Which of 12 crystals of three elements reaches a Debye temperature of 197.68 K, within 20.00 K? To answer this, the Debye temperature is calculated with vdW-DF in SIESTA, one candidate after another. Previous calculations supply the mean nearest-neighbour distance of all candidates considered here, which are listed in the following table.

```
candidate         structure  mean nearest-neighbour distance (Å)
HfNbC2               P4/mmm                                2.296
ZrNbC2               P4/mmm                                2.310
TaZnO3     cubic perovskite                                2.173
LaZnAg                P-6m2                                2.971
LiLaAg                P-6m2                                2.978
TaHgO3     cubic perovskite                                2.198
KTaO3      cubic perovskite                                2.192
LiIn2Ir             Heusler                                2.880
HfTaC2                P-4m2                                2.130
LiTaO3                  R3c                                1.960
TaCdO3     cubic perovskite                                2.193
ZnSiN2                  R3m                                1.808
```

For crystals of three elements, earlier results indicate that a larger mean nearest-neighbour distance mostly comes with a lower Debye temperature. This relation is used to direct the search.

The search begins with HfTaC2, whose Debye temperature comes out as 345.22 K.

Because the value exceeds the target, HfNbC2 is tried next, since its mean nearest-neighbour distance of 2.296 Å is larger. It returns 621.66 K.

The outcome for HfNbC2 goes against the rule of thumb, since it lies further from the target, and so the mean nearest-neighbour distance cannot be all that matters. The search carries on. With the value too high, the next choice is LiLaAg, which has a larger mean nearest-neighbour distance of 2.978 Å and gives 176.85 K.

A linear estimate from the two latest results gives a mean nearest-neighbour distance of about 2.946 Å for the target, and LaZnAg, which at 2.971 Å comes nearest among the remaining crystals, gives 197.22 K.

This crystal is therefore the one that was sought, and the search ends here.